### Setting the minimum direct gap of O (C2/m) by adjusting the pressure

This section determines the pressure for which O (C2/m) attains a minimum direct gap of 1.23 eV, to within 0.02 eV, using TASK calculations in VASP. Before these calculations, the structures were relaxed with a different method, r2SCAN+D3(BJ). Runs can be carried out only at 0, 1.5, 3, 4.5 and 6 GPa, so the answer has to be found among these settings.

At 0 GPa, the first run gives a value of 1.56 eV. The search began at one of the two extreme settings, and the value obtained there was too high. This leaves only the settings on a single side as options, and 1.5 GPa was run next. It gave 1.44 eV. A linear estimate from the last two points puts the target at roughly 4.1 GPa. The next run is therefore made at 4.5 GPa, the nearest available setting, and gives 1.29 eV. A straight line through the last two results reaches the target at about 5.7 GPa. The nearest available setting is 6 GPa, which gives 1.23 eV. This is close enough to the target to end the search, which took four runs in total.